**Finding the pressure at which TaNb2GeO8 (Pmm2) reaches a given lattice parameter c**

Using PET-MAD-S 1.6 in UPET, we search for the pressure at which the lattice parameter c of TaNb2GeO8 (Pmm2) lies within 0.01 Å of 10.52 Å. Runs are available only at 0, 2, 4 and 8 GPa, and no intermediate settings may be used.

At 8 GPa, the starting point, the result is 10.24 Å.

At this stage the value is too low. It is known that pressure usually shortens the lattice parameters, and so the setting 2 GPa should bring the value closer to the target. The run gives 10.44 Å.

Drawing a straight line through the last two results, we expect the target near -0.4 GPa. We therefore run at 0 GPa, the closest setting available, and obtain 10.52 Å.

The result is within the tolerance of the target, so we stop here, having made three runs.